## Finding the biaxial strain in the (0001) plane that gives Al4Te2SeS (P3m1) the maximum zone-centre phonon frequency without LO shift we want

Our goal here is a maximum zone-centre phonon frequency without LO shift of 459.0 cm⁻¹ for Al4Te2SeS (P3m1), within 0.6 cm⁻¹. We vary the biaxial strain in the (0001) plane and calculate each setting with PBE+D3(BJ) in VASP 6.6.1. We can only run calculations at -1.6, -0.8, 0, +0.8 and +1.6 %, so those are the settings we have to work with.

Running first at 0 %, we get 455.9 cm⁻¹. That lands below the target. To see which way to go, we run a second time at −1.6 % and get 461.6 cm⁻¹. A straight line through our last two results says about −0.87 %. We pick −0.8 %, the setting nearest to it, and get 458.7 cm⁻¹. We now hit 459.0 cm⁻¹ within the tolerance, which finishes the search after three runs.